Finding the biaxial strain in the (010) plane at which BaSrHN (Cm) reaches a target density

The task is to find the biaxial strain in the (010) plane at which BaSrHN (Cm) has a density of 4.552 g/cm³, to within 0.010 g/cm³. Each run uses r2SCAN in VASP 6.6.1. Runs can only be done at -2, -1, 0, +1 and +2 %. Nothing in between is available.

We start at 0 % and obtain 4.686 g/cm³. We know that stretching a crystal usually lowers its density. With the value so far too high, the next setting to try is +1 %. It gives 4.617 g/cm³. Joining the last two results by a straight line gives about +1.9 % for the target. At +2 %, the nearest setting, the result is 4.546 g/cm³. The target of 4.552 g/cm³ is met within the tolerance, and the search finishes after three runs.